### Adjusting the strain along [100] under uniaxial stress until MoP2 (Cmc2_1) has the required volume per atom

The question is which strain along [100] under uniaxial stress gives MoP2 (Cmc2_1) a volume per atom of 14.71 Å³, to within 0.01 Å³. I answered it with r2SCAN calculations in the unnamed plane-wave code. Runs are only available at -1.5, -1, -0.5 and 0 %.

The first run, at 0 %, gives 14.76 Å³.

So far the result is too high. Because stretching a crystal usually gives it more volume, the setting moves to -0.5 %, which gives 14.71 Å³.

This is within the tolerance, and the search is done.